At which strain along [010] under uniaxial stress does the uniaxial stress of CdSn2O3 (C2/m) come to 2.1 GPa, within 0.3 GPa? To answer this, PBE calculations are run in the unnamed code at several settings. Only the settings -2.4, -1.2, +1.2 and +2.4 % can be computed.

The starting point is +2.4 %, and the result there is 3.0 GPa. The next setting follows from the fact that more stretching needs more tensile stress. Since the value so far is too high, the run is made at −1.2 %, and the result is −1.6 GPa. A linear estimate from the last two results places the target near +1.7 %. The next run is therefore at +1.2 %, the closest setting available, and it gives 1.5 GPa. The target of 2.1 GPa lies between the results for +1.2 % and +2.4 %, which are neighbouring settings, but neither result is within the tolerance. The closest is +1.2 %, with 1.5 GPa. A straight line between the two results reaches the target at about +1.7 %.

All of the runs from the steps above are collected here in the order they were carried out.

```
strain (%)  uniaxial stress (GPa)
2.4                           3.0
−1.2                         −1.6
1.2                           1.5
```